Setting the volume per atom of Li2O (antifluorite) by adjusting the biaxial strain in the (111) plane

This section determines the biaxial strain in the (111) plane for which Li2O (antifluorite) attains a volume per atom of 8.37 Å³, to within 0.02 Å³, using PBE calculations in ABINIT. For this question, the available settings are -1.6, -0.8, 0, +0.8 and +1.6 %. Runs at any setting in between cannot be made.

As a starting point, a run at 0 % yields 8.28 Å³. So far the value is too low. Since stretching a crystal usually gives it more volume, the next setting should lie on the side that corrects this, and +1.6 % was chosen. It gave 8.48 Å³. A linear estimate from the last two points puts the target at roughly +0.72 %. The next run is therefore made at +0.8 %, the nearest available setting, and gives 8.38 Å³. This result lies close enough to the target, so no further runs are needed.